Goal for MgCdF4 (Cmmm): find the biaxial strain in the (010) plane that gives a density of 4.598 g/cm³, to within 0.020 g/cm³. Runs are done in UPET at the PET-OMAD-S level. Runs can be done only at -3, -1.5, 0, +1.5 and +3 %.

At 0 % the result is 4.479 g/cm³. Stretching a crystal usually lowers its density. With the value too low, that points to −3 % as the next setting. Result: 4.699 g/cm³.

Drawing a straight line through the two latest results points to roughly −1.6 %. At −1.5 %, the nearest setting, the value is 4.587 g/cm³. That is within the tolerance of the target, so the search stops here.